Calculations with r2SCAN in VASP 6.6.1 are used to identify which of 10 films with (111) faces has an electron affinity of 0.854 eV, to within 0.200 eV. They are done one candidate at a time. The calculations use structures that had previously been relaxed with PBE. The table below lists the band gap of every candidate, taken from earlier calculations.

```
candidate	crystal structure	film	band gap (eV)
Si3Br(111)	–	10 Å, H-capped, Br at the surface	1.1
Si(111)	diamond	15.8 Å, H-capped	1.1
Ca2ClF3(111)	–	13 Å, Cl at the surface	6.0
Mg2Sn(111)	–	12 Å, Mg at the surface	0.4
SrH2(111)	–	10 Å, H at the surface	2.0
Si3Cl(111)	–	10 Å, H-capped, Cl at the surface	1.2
SrF2(111)	–	10 Å, F at the surface	7.1
Sr3H4Cl2(111)	–	10 Å, Cl at the surface	2.4
CaF2(111)	–	13 Å, F at the surface	7.5
Cs2SnI6(111)	Fm-3m	20.9 Å	0.6
```

Among films with (111) faces, a larger band gap has mostly been found together with a smaller electron affinity in earlier results. The search makes use of this.

The search opens with SrH2(111). Its electron affinity is 2.377 eV. The result exceeds the target. The next candidate therefore has a larger band gap: Ca2ClF3(111) (6.0 eV), which gives 2.968 eV. Against expectation, the result for Ca2ClF3(111) is further from the target than before. Other factors besides the band gap must play a role. We continue. Since the value lies above the target, CaF2(111) follows, with its larger band gap of 7.5 eV. It yields 1.003 eV. This crystal is therefore the one that was sought, and the search ends here.